This section asks which of 9 crystals of space group Fm-3m that contain bromine reaches a density of states near the Fermi level of 0.91 states/eV per atom, to within 0.03 states/eV per atom. Candidates are calculated one by one with r2SCAN in GPAW.

For all candidates, the mean atomic mass is known in advance. It is listed in the following table.

\begin{tabular}{lr}
\hline
candidate & mean atomic mass (u) \\
\hline
Rb2TeBrF6 & 49.2 \\
Cs2TaBr6 & 102.9 \\
K2TaBr6 & 82.1 \\
Mg2FeBr6 & 64.9 \\
Na2TaBr6 & 78.5 \\
Cs2TeBrF6 & 58.7 \\
K2TeBrF6 & 40.0 \\
Rb2TaBr6 & 92.4 \\
Cs2SeBrF6 & 53.9 \\
\hline
\end{tabular}

For crystals of space group Fm-3m that contain bromine, earlier results link mean atomic mass and density of states near the Fermi level. Those with a higher mean atomic mass mostly have a higher density of states near the Fermi level. This relation guides the choice.

The first calculation is for Cs2SeBrF6. It yields a density of states near the Fermi level of 0.39 states/eV per atom.

A result that is too low calls for a higher mean atomic mass. The candidate K2TaBr6 has 82.1 u. It yields 0.98 states/eV per atom.

A straight line through the last two results puts the target at a mean atomic mass of about 78.8 u. Of the crystals left, Na2TaBr6 comes nearest (78.5 u) and gives 0.89 states/eV per atom.

The target was 0.91 states/eV per atom, and this result lies within the tolerance. This crystal is therefore the one that was sought.